**Biaxial strain in the (0001) plane as a control on the minimum direct gap of MoS2 (R3m)**

This search looks for the biaxial strain in the (0001) plane that brings the minimum direct gap of MoS2 (R3m) to 2.123 eV within 0.020 eV. All runs use non-SCC DFTB+LJ in DFTB+. Before these calculations, all structures were relaxed with PBE+D3(BJ). Runs are possible at -1, -0.5, 0, +0.5 and +1 % only, so the answer has to be one of these settings.

Starting at 0 %, the calculation gives 2.195 eV. The result lies above the target. To find out which way to move, the next run is made at -1 %, which gives 2.353 eV.

From a linear estimate through the last two runs, the target lies near +0.46 %, so the next run is at +0.5 %, the closest setting available. It gives 2.121 eV. With this value inside the tolerance, the search stops after three runs.